For Ti3Co3SiGe2 (P-6), the biaxial strain in the (0001) plane was sought at which the density equalled 6.916 g/cm³ to within 0.010 g/cm³. All runs used PBEsol in VASP. No runs could be made outside the settings -2, -1, 0, +1 and +2 %.

A first calculation at 0 % returned 6.982 g/cm³. It was known that stretching a crystal usually lowers its density. As the current value was too high, the search moved to +1 %, which gave 6.914 g/cm³. The result met the target of 6.916 g/cm³ within the tolerance, so no further runs were made.